This search runs through 14 crystals that contain arsenic one by one. It stops at a band gap of 1.270 eV, within 0.050 eV. All calculations use WC in PySCF. The structures were relaxed beforehand with PBEsol. Each candidate's mean atomic mass is listed below. No calculation is needed for it.

```
candidate,structure,mean atomic mass (u)
Ga3As2P,Imm2,65.0
Ga3As2P,Cc,65.0
BAs,wurtzite,42.9
AlGaIn2As4,P-42m,78.3
GaAl3As4,Pm,56.3
B2AsN,Cm,27.6
AlInAsP,P3m1,61.9
ErAs,rock salt,121.1
Ga3As2P,Cm,65.0
InAs,zinc blende,94.9
Al2AsP,R3m,40.0
TmNiAs,half-Heusler,100.8
Ba4CdSnAs4,Cm,108.0
Mo2AsP,P-6m2,74.4
```

The choice is guided by earlier results for crystals that contain arsenic. There, a higher mean atomic mass usually means a smaller band gap. GaAl3As4 is calculated first. It gives 1.080 eV. That is too low. The next candidate has a lower mean atomic mass: BAs, at 42.9 u. It gives 1.043 eV. The result for BAs moved away from the target. This goes against the rule of thumb. The mean atomic mass alone does not decide the outcome. To bring the result up, B2AsN was tried, having a lower mean atomic mass of 27.6 u. It gives 1.865 eV. A straight line through the last two results puts the target at a mean atomic mass of about 38.7 u. Of the remaining candidates, Al2AsP comes nearest, at 40.0 u. It gives 1.261 eV. The result for Al2AsP is 1.261 eV, which meets the target. The search is done.